This entry identifies which of 8 crystals of space group R-3m that contain sulfur has a density of 6.157 g/cm³, within 0.100 g/cm³. It calculates the density for one candidate at a time with MACE-MPA-0 in MACE. The table below gives the known mean atomic mass for all candidates.

| candidate | mean atomic mass (u) |
|---|---|
| ZnPb6S7 | 109 |
| AgBiS2 | 95 |
| InAuS2 | 94 |
| AgSbS2 | 73 |
| Sc3InFe2S8 | 44 |
| SrMgS2 | 44 |
| Mg2TeS | 52 |
| AgAsS2 | 62 |

For crystals of space group R-3m that contain sulfur, earlier results link a higher mean atomic mass to a higher density in most cases. The choice of the next candidate follows this trend.

A calculation for AgAsS2, the first candidate, gives a density of 5.300 g/cm³.

The value is too low, so AgSbS2, with a higher mean atomic mass of 73 u, comes next and gives 5.586 g/cm³.

A straight line through the last two results reaches the target at a mean atomic mass near 95 u. Nearest among those left is AgBiS2 (95 u), with a result of 6.970 g/cm³.

The result exceeds the target. The search moves to a lower mean atomic mass and takes InAuS2 (94 u), which gives 6.292 g/cm³.

The search ends without a match. The results so far and the rule that guides the search place the wanted crystal at a mean atomic mass between 73 u and 94 u, but no untried candidate falls in that range. The closest result belongs to InAuS2, at 6.292 g/cm³.